Using PBEsol in VASP 6.6.1, we look for the biaxial strain in the (001) plane that brings the strain normal to the plane of Na2S (antifluorite) to 0.691 %, allowing a tolerance of 0.100 %. Calculations are available only at the following settings: -2, -1, +1 and +2 %.

At +1 %, the initial run returns −0.599 %. The current value is too low, and the physics offers a clear guide here: a crystal that is stretched in a plane usually gets thinner across it. Following this, the search turns to −2 %, where the value is 1.270 %. From a linear estimate based on the last two runs, the target should lie near −1.1 %. A run at the nearest available setting, −1 %, gives 0.623 %. This meets the target of 0.691 % within the tolerance, which concludes the search after three runs.

The following table summarizes each of the runs described above, in order of execution.

```
strain (%)  normal strain (%)
1                      −0.599
−2                      1.270
−1                      0.623
```